**Locating the pressure at which Cs2SiF6 (Fm-3m) reaches a set minimum direct gap**

We search for the pressure that brings the minimum direct gap of Cs2SiF6 (Fm-3m) to 8.411 eV, allowing 0.060 eV, using PBEsol in GPAW. Runs are possible only at 0, 2.5, 5 and 10 GPa, so the answer is limited to these settings.

A first run at 0 GPa yields 7.213 eV. Run one was made at the edge of the available settings. Its value was too low, which leaves settings on one side only. Setting 2.5 GPa comes next and gives 7.689 eV.

From the last two runs, a linear estimate gives 6.3 GPa. At 5 GPa, the closest available setting, the result is 8.033 eV. A linear estimate from the last two runs puts the target near 7.7 GPa. We run at 10 GPa, the closest available setting, and obtain 8.439 eV. That meets the target of 8.411 eV within the tolerance. The search ends after four runs.

Every run described above appears in the following table, in order of execution.

| pressure (GPa) | minimum direct gap (eV) |
|---|---|
| 0 | 7.213 |
| 2.5 | 7.689 |
| 5 | 8.033 |
| 10 | 8.439 |